Using PBE+D3 in CP2K, the biaxial strain in the (001) plane is varied until the density of In2AsP (P-4m2) lies within 0.01 g/cm³ of 4.99 g/cm³. The available settings were limited to -1.2, 0, +1.2 and +2.4 %.

A first run is made at 0 % and gives 5.04 g/cm³. It is known that stretching a crystal usually lowers its density. With the current value too high, this points to +1.2 %, and the result there is 4.99 g/cm³. Here the target of 4.99 g/cm³ is met within the tolerance, after two runs in total.